# Dependence of the ionisation energy of InS (single layer) on strain along a shortest lattice vector under uniaxial stress

A target ionisation energy of 6.28 eV for InS (single layer), within 0.01 eV, is approached by varying the strain along a shortest lattice vector under uniaxial stress, with each run computed using AM05 in Quantum ESPRESSO. The accessible settings were limited to -2.4, -1.2, 0, +1.2 and +2.4 %, and no intermediate values were considered.

At 0 %, a value of 6.32 eV is obtained. Since the value is too high and its dependence on the setting is not yet known, a run at +2.4 % is added, giving 6.25 eV. From a straight line through the two most recent results, the target is expected at about +1.4 %. At +1.2 %, the nearest available setting, 6.28 eV is obtained. The tolerance is therefore satisfied, and the search was completed after three runs.